## Finding a crystal with a set minimum direct gap among sheets that contain tellurium

Candidates: 14 sheets that contain tellurium. Wanted: a minimum direct gap of 1.17 eV, allowing 0.03 eV. Each is calculated in turn with LDA in SIESTA.

From previous calculations, the mean nearest-neighbour distance of each candidate is as follows.

```
candidate            form  mean nearest-neighbour distance (Å)
GeSb2Te2S2   single layer                               2.7805
WTe2             4 layers                               2.7217
WMoTe4       single layer                               2.7173
BiSbTe3          3 layers                               3.0573
InSb3Te6         2 layers                               2.9822
ScSbTe2S     single layer                               2.8202
BiSb3Te3Se3  single layer                               2.8721
Sb2TeSeS     single layer                               2.8478
ScSbTe2Se    single layer                               2.8612
In2Te5       single layer                               2.8072
WTeSe            2 layers                               2.5965
InTe             2 layers                               2.7856
ScInTe3      single layer                               2.8496
BiSbTeSe2        2 layers                               2.9032
```

In earlier results for sheets that contain tellurium, a smaller minimum direct gap was mostly found together with a larger mean nearest-neighbour distance. This steers the choice.

First candidate: BiSbTe3, minimum direct gap 0.33 eV.

Result below target. Next candidate GeSb2Te2S2, whose mean nearest-neighbour distance of 2.7805 Å is smaller. It gives 0.36 eV.

Since the last result is too low, tried WMoTe4 (a smaller mean nearest-neighbour distance, 2.7173 Å) and got 1.18 eV.

This is the crystal sought (target 1.17 eV). Search stopped after three runs.